Which biaxial strain in the (111) plane gives ErSb (rock salt) the right density

So, for ErSb (rock salt): which biaxial strain in the (111) plane brings its density to 7.839 g/cm³, to within 0.009 g/cm³? We'll work it out with PBE, using VASP. We can only run it at -2, -1, 0, +1 and +2 %, so those are the settings to pick from.

Starting at 0 %, we get 7.884 g/cm³. So far the result is too high. The physics helps here: stretching a crystal usually lowers its density. Following that, we pick +1 %, which comes out at 7.840 g/cm³. At +1 % the result is 7.840 g/cm³, within range of 7.839 g/cm³. We're done after two runs.